For Ge (diamond), we searched for the thickness of a hydrogen-capped film with (001) faces yielding a minimum direct gap of 1.21 eV within 0.07 eV, with each run calculated at the LDA level in VASP. Structural relaxation preceded these calculations and was done with PBE. Runs can be carried out only at 4.3, 7.2, 10.1 and 13 Å, with no intermediate settings.

We began at 4.3 Å, which yields 1.85 eV.

With the first run placed at one end of the range of settings and its result too high, all remaining candidates lie on a single side. Among them, 10.1 Å comes next, and it gives 0.73 eV.

With the target bracketed by the runs at 4.3 Å and 10.1 Å, the intermediate setting 7.2 Å was tried next and yields 1.17 eV.

The value is within the tolerance, which ends the search.